Ca3Au8 (Im-3m): pressure needed for a given density

Target: density of 12.58 g/cm³ for Ca3Au8 (Im-3m), within 0.04 g/cm³. Setting to vary: pressure. Calculations with PBEsol in GPAW 26.7.0. We can compute at 0, 1.5, 3, 4.5 and 6 GPa and at no other settings.

First run at 0 GPa: 11.72 g/cm³. So far the value is too low. We know that pressure raises the density. That points to 3 GPa, which gives 12.19 g/cm³. By a straight line through the last two points, the target lies at about 5.5 GPa. The run at 6 GPa, the closest setting available, gives 12.55 g/cm³. That is within the tolerance. We stop here.

All runs so far, in the order they were made:

```json
[
  {"pressure (GPa)": 0, "density (g/cm³)": 11.72},
  {"pressure (GPa)": 3, "density (g/cm³)": 12.19},
  {"pressure (GPa)": 6, "density (g/cm³)": 12.55}
]
```